The question is which of the 9 films with (010) faces reaches an ionisation energy of 5.61 eV within 0.05 eV. Each candidate gets its own calculation with PBEsol in VASP.

Earlier calculations provide the mean nearest-neighbour distance of every candidate. The table shows them.

| candidate | crystal structure | film | mean nearest-neighbour distance (Å) |
|---|---|---|---|
| Al2In3As4N(010) | R3m | 4.0 Å | 2.34 |
| GaInN2(010) | Cm | 8.4 Å | 1.96 |
| Bi3SbTe3Se3(010) | Cm | 8.5 Å | 2.74 |
| Hf2In2O7(010) | C2/m | 4.5 Å | 1.98 |
| Zn2SiO4(010) | Pbam | 14.1 Å | 1.84 |
| KLaC2O6(010) | Cm | 7.8 Å | 1.54 |
| MgZn2CdS4(010) | Cm | 9.8 Å | 2.33 |
| Sb4AsPS4(010) | Cm | 7.9 Å | 2.47 |
| K4C4S3N4O(010) | – | 13 Å, O at the surface | 1.70 |

The candidates are films with (010) faces. In earlier results for such crystals, a larger mean nearest-neighbour distance mostly went with a lower ionisation energy. This rule guides the search.

The search starts with MgZn2CdS4(010), whose ionisation energy is 6.17 eV.

That is too high. The next candidate has a larger mean nearest-neighbour distance. It is Bi3SbTe3Se3(010), at 2.74 Å, and it gives 4.85 eV.

A straight line through the last two results reaches the target at a mean nearest-neighbour distance near 2.50 Å. The closest candidate still left is Sb4AsPS4(010) (2.47 Å), which gives 5.23 eV.

By a straight line through the last two results, the target lies near a mean nearest-neighbour distance of 2.20 Å. Al2In3As4N(010) comes closest among the rest (2.34 Å) and gives 5.40 eV.

The expected range for the mean nearest-neighbour distance is 2.33 Å to 2.34 Å. It follows from the results so far and the rule that guided the search. No untried candidate lies inside it. The closest result was Al2In3As4N(010)'s, at 5.40 eV. The search ends here.